### Choosing the biaxial strain in the (100) plane at which W3MoSe4S4 (Cm) attains a required mean nearest-neighbour distance

We want the biaxial strain in the (100) plane at which W3MoSe4S4 (Cm) has a mean nearest-neighbour distance of 2.456 Å, within 0.001 Å. To find it, runs are made with PBE+D3(BJ) in VASP 6.6.1. A run may be requested at -1.6, -0.8, 0, +0.8 and +1.6 %, but not at any other setting.

The first run, at 0 %, gives 2.445 Å. As things stand the result is too low. We know that stretching a crystal usually moves its atoms apart, and this points towards +1.6 %. That setting gives 2.456 Å. This meets the target. The setting sought is +1.6 %, where the value is 2.456 Å, and two runs were needed to find it.